Aim: the biaxial strain in the (0001) plane that brings the maximum zone-centre phonon frequency without LO shift of W2TeSe3 (P3m1) to 292.4 cm⁻¹, within 1.0 cm⁻¹. Method: rVV10 in the unnamed plane-wave code. My calculations are restricted to the settings -3, -1.5, 0, +1.5 and +3 %, so I cannot evaluate any value in between.

At 0 %, the first calculation yields 282.9 cm⁻¹.
The value is below the target, and one run does not show the direction. A second run at -1.5 % gives 287.6 cm⁻¹.
From a straight line through the last two results, I expect the target near -3.0 %. At -3 %, the nearest setting I can use, the result is 291.9 cm⁻¹.
That meets the target of 292.4 cm⁻¹ within the tolerance, and the search ends after three runs.